Question: at which pressure does the minimum direct gap of KBr (rock salt) reach 4.653 eV, within 0.030 eV? Calculations with PBE+D3(BJ) in ABINIT 10.8.3 answer it. The calculations can be done at 0, 1, 2 and 4 GPa and at no other setting.

First run: 0 GPa, giving 4.479 eV. A value that is too low at an end setting leaves one direction open. The search takes that direction. 1 GPa gives 4.634 eV. The target was 4.653 eV. This result is within the tolerance, so the search ends.